How the biaxial strain in the (0001) plane sets the band gap of Cd5Te4Se (R3m)

We want to find the biaxial strain in the (0001) plane at which the band gap of Cd5Te4Se (R3m) reaches 0.38 eV, within 0.01 eV. To answer this, we run PBEsol calculations in Quantum ESPRESSO. Calculations can be run only at the settings -1.6, -0.8, 0, +0.8 and +1.6 %.

Our starting point is 0 %. There the result is 0.33 eV. This is too low, and a single run does not tell us which way to go, so we make a second run at +0.8 %. It gives 0.35 eV.

If we draw a straight line through the last two results, it meets the target near +2.00 %. We therefore run at +1.6 %, the closest available setting, and obtain 0.38 eV. With this, the target of 0.38 eV is met within the tolerance, and we stop.